Among 9 crystals that contain oxygen, we looked for one with a band gap of 2.60 eV, within 0.20 eV. The band gap was calculated with r2SCAN in VASP, candidate by candidate. A prior relaxation with PBEsol supplied the crystal structures. The mean atomic mass was already known for every candidate. It is listed below.

| candidate | mean atomic mass (u) |
|---|---|
| Ba2NbFeO6 (P4/mmm) | 51.94 |
| Ba2In2O5 (I4/mmm) | 64.92 |
| HfTiO4 (P2_12_12) | 48.39 |
| Zn2As2O7 (C2/m) | 35.69 |
| HfTi2SnO8 (P2) | 43.41 |
| AlInO3 (cubic perovskite) | 37.96 |
| CrIn2O4 (spinel) | 49.38 |
| MgBe2B2O6 (Pnnm) | 14.54 |
| SrCaZr2O6 (Fm-3m) | 40.61 |

We relied on a trend seen in crystals that contain oxygen. Where the mean atomic mass was higher, the band gap was mostly smaller. The next candidate was picked on that basis.

AlInO3 was calculated first. The band gap was 0.00 eV. Below the target. A crystal with a lower mean atomic mass was needed. We took MgBe2B2O6 (14.54 u), which gave 7.01 eV. Above the target. A crystal with a higher mean atomic mass was needed. We took Zn2As2O7 (35.69 u), which gave 2.55 eV. That result lay within the tolerance. This was the crystal looked for, found after three runs.